At which biaxial strain in the (001) plane does the volume per atom of AlCu (C2/m) reach 13.994 Å³, within 0.030 Å³? We answer this with PBEsol calculations in VASP. Calculations can be done at 0, +1, +2 and +3 % only.

First run: 0 %, giving 13.637 Å³. The last result is too low, and stretching a crystal usually gives it more volume. The next setting is +1 %. It yields 13.811 Å³. From a straight line through the last two points, the target lies at about +2.1 %. The run at +2 % gives 14.002 Å³. This value is within the tolerance of the target. The search took three runs in total.